The question here is at which thickness of a film with (10-10) faces the mean nearest-neighbour distance of InP (wurtzite) reaches 2.555 Å, within 0.001 Å. We answer it with PBE calculations in CP2K. The set of settings that can be run is fixed to 3.6, 7.2, 10.8 and 14.4 Å.

The first run, at 7.2 Å, gives 2.532 Å. Since the result falls short and a single run shows no direction, we check 14.4 Å as well. There the value is 2.555 Å. This meets the target within the tolerance. The search took two runs in total.